This experiment searches 9 crystals that contain silicon for an effective hole mass of 1.714 mₑ, allowing 0.050 mₑ either way. Each candidate is calculated separately with TM, using VASP.

Before the search starts, the band gap of the candidates is already available from earlier calculations. The values are collected here.

| candidate | band gap (eV) |
|---|---|
| InSiCN (P3m1) | 1.58 |
| Hf2SiSnO8 (Immm) | 2.21 |
| Li2SiTe3 (Imm2) | 0.30 |
| CaSiAs2 (I-42d) | 0.75 |
| SrSiAs2 (I-42d) | 0.74 |
| LuSiO (R-3m) | 0.63 |
| La2MgSiO6 (R-3) | 3.81 |
| SiGe2SnO8 (Immm) | 2.11 |
| TiSi2C3 (P3m1) | 1.22 |

Among crystals that contain silicon, a larger band gap has mostly gone together with a larger effective hole mass in earlier results. The search uses this as a guide. We start with CaSiAs2. Its effective hole mass comes out as 0.272 mₑ. The value is too low. We move to a larger band gap and take La2MgSiO6 (3.81 eV), which gives 1.739 mₑ. This value satisfies the tolerance, and the search among the crystals stops with this one.